### Elastic constant C44 across crystals that contain platinum: progress toward a match

Our aim was to identify, among 9 crystals that contain platinum, a crystal with an elastic constant C44 of 25.0 GPa to within 3.0 GPa. Each candidate's elastic constant C44 was calculated in turn with PW91 in SIESTA 5.4.2.

The table below lists the volume per atom of the candidates, taken from calculations carried out earlier.

| candidate | volume per atom (Å³) |
|---|---|
| AgPt3 (Cu3Au type) | 16.0 |
| Ga2Pt (antifluorite) | 18.3 |
| LiPt3 (Cu3Au type) | 14.6 |
| Ti2Pt2SiGe (P-4m2) | 17.6 |
| Pt3Pb (Cu3Au type) | 17.9 |
| Cs2AuPtH6 (Fm-3m) | 16.5 |
| ZnPt3 (Cu3Au type) | 15.2 |
| Cu3Pt (Cu3Au type) | 12.9 |
| LaZnPt2 (P4/mmm) | 19.7 |

Earlier results for crystals that contain platinum show that those with a larger volume per atom mostly have a lower elastic constant C44, and this was used to guide the choice of candidates. Our starting point was ZnPt3, for which the calculation gave 89.5 GPa. That was higher than wanted, so the search continued with LaZnPt2, which has a larger volume per atom at 19.7 Å³. Its result was 24.3 GPa. With this result the sought crystal had been found, and no further candidates were examined.